The task is to find the pressure at which Sr2ZrTiO6 (P4/mmm) has a volume per atom of 12.75 Å³, within 0.02 Å³, using PET-OMAD-S in UPET. The choice is limited to 0, 1.5, 3 and 6 GPa, since runs are possible only there.

The first result, at 0 GPa, is 12.97 Å³.

So far the result is too high, and pressure lowers the volume per atom. The search therefore continues with 1.5 GPa, giving 12.86 Å³.

The last two runs, joined by a straight line, point to about 3.0 GPa. At 3 GPa, the nearest available setting, the value is 12.75 Å³.

This meets the target of 12.75 Å³ within the tolerance after three runs.